Question: at which pressure does the mean nearest-neighbour distance of Si6Ge5C (P3m1) reach 2.248 Å, within 0.002 Å? Calculations with MACE-MPA-0 in MACE answer it. The calculations can be done at 0, 2, 4 and 6 GPa and at no other setting.

A first calculation at 0 GPa yields 2.288 Å.

Because pressure usually brings the atoms closer together and the current value is too high, the next setting to try is 4 GPa. This yields 2.259 Å.

Draw a straight line through the last two results. It meets the target at roughly 5.5 GPa. Next run: 6 GPa, giving 2.247 Å.

The result is close enough to the target 2.248 Å. No further run is needed.